The aim is to identify, among 13 crystals of space group R-3m, a crystal with a minimum direct gap within 0.1 eV of 1.7 eV. The minimum direct gap is obtained with PBE in SIESTA for a single candidate at a time.

Known in advance for all candidates is the mean atomic mass, as listed here:

```
candidate,mean atomic mass (u)
K4ZnP2,41
KBiS2,78
Ca2SbF,55
Mg3ZnSe4,57
NaYO2,36
Ba2HgB2O6,54
InTlS2,96
Sr2BN2Cl,42
NaRhO2,39
SnPb6S7,113
SrMgS2,44
LiInSe2,70
NaYSe2,67
```

The choice follows a trend seen in earlier results for crystals of space group R-3m, in which a higher mean atomic mass mostly goes with a smaller minimum direct gap.

The search begins with Ca2SbF. Its minimum direct gap is calculated to be 0.9 eV. A lower mean atomic mass is called for, as the last value was too low. For NaYO2, with a mean atomic mass of 36 u, the calculation gives 4.3 eV. According to a linear estimate, a mean atomic mass of approximately 51 u should meet the target. The nearest of the remaining crystals is Ba2HgB2O6, whose mean atomic mass is 54 u, and the calculation gives 1.7 eV. This value agrees with the target of 1.7 eV within the tolerance, so this crystal is the one sought.